Finding a wanted band gap among crystals of three elements

Here the question is which of 12 crystals of three elements has a band gap of 1.57 eV, within 0.10 eV. To answer it, I calculate the band gap with HSE06 in VASP, one crystal at a time. The crystal structures used here had already been relaxed with r2SCAN. As a guide, here is the known mean atomic mass of each candidate.

| candidate | structure | mean atomic mass (u) |
|---|---|---|
| Hg5Te4Se | I-4 | 159.23 |
| Ba3SrO4 | Pm-3m | 70.45 |
| LiInS2 | R-3m | 46.47 |
| SrGeO3 | cubic perovskite | 41.65 |
| ScInO3 | R32 | 41.55 |
| MgScGa | half-Heusler | 46.33 |
| BaCd3O4 | Cmmm | 67.32 |
| BaSbH | R3m | 86.70 |
| Al7Ni5Pt2 | P2/m | 62.32 |
| Ga5Sb3As2 | Imm2 | 86.37 |
| Ga2InSb3 | I-4m2 | 103.26 |
| BaZrSe3 | cubic perovskite | 93.09 |

Within crystals of three elements, the earlier data show that a higher mean atomic mass usually means a smaller band gap. This guides which crystal I look at next. First I calculate BaZrSe3, which gives 0.66 eV. The result lies below the target. Next I take Ba3SrO4, with a lower mean atomic mass of 70.45 u, and obtain 3.49 eV. If I draw a straight line through the last two results, the target falls at a mean atomic mass of about 85.81 u. The closest remaining candidate is Ga5Sb3As2, at 86.37 u, and it yields 0.67 eV. My three runs did not turn up the crystal I was after. Judging by the results and by the rule that steered the search, its mean atomic mass ought to lie between 70.45 u and 86.37 u. I have no untried candidate there, so I stop. The best I found was Ga5Sb3As2, at 0.67 eV.